We calculate the density of Co3Ni3Pt2 (Pm) with EAM in LAMMPS 22 Jul 2025 at several values of the strain along [010] under uniaxial stress, and stop when it reaches 12.849 g/cm³ within 0.006 g/cm³. At present the workflow accepts just the settings 0, +1.5, +3 and +4.5 %.

The first result is 12.900 g/cm³, at 0 %. The result so far is too high. Since stretching a crystal usually lowers its density, the search moves to +3 %, which gives 12.804 g/cm³. A straight line through the last two runs reaches the target at about +1.6 %. The nearest available setting is +1.5 %, and it gives 12.849 g/cm³. The result matches 12.849 g/cm³ within the tolerance, and the search stops after three runs.